Goal: among 13 films with (110) faces, one with an electron affinity of 3.548 eV, within 0.100 eV. Candidates run one by one with PBE in GPAW. Structures were relaxed beforehand with PBEsol.

The table gives the band gap of each candidate, taken from earlier calculations.

```
candidate      crystal structure                    film  band gap (eV)
AlSb(110)            zinc blende                   4.4 Å          1.429
C(110)                   diamond         7.5 Å, H-capped          2.148
GaBi(110)                      –  9 Å, Bi at the surface          0.168
PtSnS4(110)                 Imma                  10.2 Å          0.578
CsI(110)               CsCl type                  15.9 Å          3.521
SnC(110)             zinc blende         8.9 Å, H-capped          1.846
MgO(110)               rock salt                  13.4 Å          2.177
AlCuTe2(110)               I-42d                   4.2 Å          1.819
Ga2InAs3(110)             Cmc2_1                  12.0 Å          0.993
ZnTe(110)            zinc blende                   8.6 Å          1.971
MgF2(110)                 rutile                   9.8 Å          5.943
CuCl(110)            zinc blende                   9.4 Å          1.062
CdSnAs2(110)               I-42d                   8.6 Å          0.631
```

In earlier results for films with (110) faces, the electron affinity is mostly smaller when the band gap is larger. This is used to pick candidates. Start with AlCuTe2(110). Its electron affinity is 3.431 eV. The result is too low, so AlSb(110) follows, its band gap smaller at 1.429 eV. Result 3.508 eV. This crystal meets the target of 3.548 eV within tolerance. Search ends.